Screening of crystals of three elements for a target value of maximum zone-centre phonon frequency without LO shift

A crystal with a maximum zone-centre phonon frequency without LO shift of 846 cm⁻¹, within a tolerance of 20 cm⁻¹, is sought among 12 crystals of three elements. Calculations are performed one crystal at a time, with MACE-MPA-0 in MACE.

For guidance, the mean atomic mass of every candidate, known in advance, is tabulated below.

| candidate | structure | mean atomic mass (u) |
|---|---|---|
| LuScO3 | C2/m | 53.6 |
| GaNi2As | Pmc2_1 | 65.5 |
| CrFeB8 | P2/m | 19.4 |
| HfRu2Ge | P4/mmm | 113.3 |
| Li6MgCl8 | Fm-3m | 23.3 |
| ZrHfO4 | R-3m | 55.6 |
| TiMo3N4 | R-3m | 49.0 |
| VIrSi2 | Pmc2_1 | 74.8 |
| TaNb4N5 | Amm2 | 62.3 |
| Zn4Bi2S | P4/mmm | 101.6 |
| CuPbO2 | P4/mmm | 75.7 |
| In2AsP | I-42d | 83.9 |

For crystals of three elements, earlier results indicate that the maximum zone-centre phonon frequency without LO shift is mostly lower where the mean atomic mass is higher. The candidates are chosen on this basis.

Starting with TaNb4N5, a value of 569 cm⁻¹ was obtained.

To bring the value up, the next pick had a lower mean atomic mass. It was Li6MgCl8, whose mean atomic mass was 23.3 u, and the result was 383 cm⁻¹.

Contrary to expectation, Li6MgCl8 gave a result further from the target, so the mean atomic mass cannot serve as the sole guide. Further candidates are considered. Being below the target, the result points to a lower mean atomic mass. For CrFeB8 (mean atomic mass 19.4 u), the calculation gave 839 cm⁻¹.

This is within the tolerance of the target, so this crystal is the one sought, and the search was ended after three runs.